## Solution: choosing one of the crystals of space group C2/m by its mean nearest-neighbour distance

Problem: which of 11 crystals of space group C2/m has a mean nearest-neighbour distance of 1.82 Å, within 0.04 Å? I calculate the mean nearest-neighbour distance with PET-OMat-S in UPET, one candidate at a time. The mean atomic mass of each candidate is already known and listed below.

| candidate | mean atomic mass (u) |
|---|---|
| HfIrRu2O8 | 58.40 |
| FeCo2Pd | 70.03 |
| Sc2AlInN4 | 35.97 |
| CaV2O6 | 26.44 |
| Ni4WMo | 85.76 |
| SnPb5S6 | 112.26 |
| WSi2GeO8 | 36.72 |
| LiNiAgTe2 | 85.74 |
| TaMnO4 | 49.98 |
| Ta3NbC4 | 85.47 |
| Ba3Cu2As4 | 93.20 |

In earlier results for crystals of space group C2/m, the mean nearest-neighbour distance is mostly larger when the mean atomic mass is higher. This tells me which candidate to try.

1. The first candidate is Ta3NbC4. Its mean nearest-neighbour distance is 2.24 Å.
2. Too high. I move to a lower mean atomic mass and choose HfIrRu2O8 (58.40 u), which gives 1.99 Å.
3. A straight line through the last two results puts the target at a mean atomic mass of about 39.99 u. Of the crystals left, WSi2GeO8 comes nearest (36.72 u), and it gives 1.84 Å.

This is the crystal I was looking for, found after three runs.